## Finding a target band gap among crystals of space group Amm2

This section looks for a band gap of 2.445 eV, within 0.050 eV, among 10 crystals of space group Amm2. We compute the band gap of each candidate separately, with PBE0@PBE in GPAW. A separate relaxation with rev-vdW-DF2 gave the crystal structures used here.

Each candidate is listed below with its known mean atomic mass.

| candidate | mean atomic mass (u) |
|---|---|
| HgPI2N | 100 |
| InB7N8 | 19 |
| Sn2SeS | 87 |
| HgAsI2N | 109 |
| Pb2SeS | 131 |
| WMoO6 | 47 |
| HgSbI2N | 118 |
| GeSiC2 | 31 |
| InB2N3 | 30 |
| AlB2N3 | 15 |

Earlier work on crystals of space group Amm2 shows a trend. A higher mean atomic mass mostly comes with a smaller band gap. The next candidate is chosen with this in mind.

1. For InB7N8, the first candidate, the band gap is 3.075 eV.
2. The value exceeds the target. A higher mean atomic mass is called for. WMoO6 has 47 u and gives 2.410 eV.

This crystal meets the target of 2.445 eV. No more candidates need testing.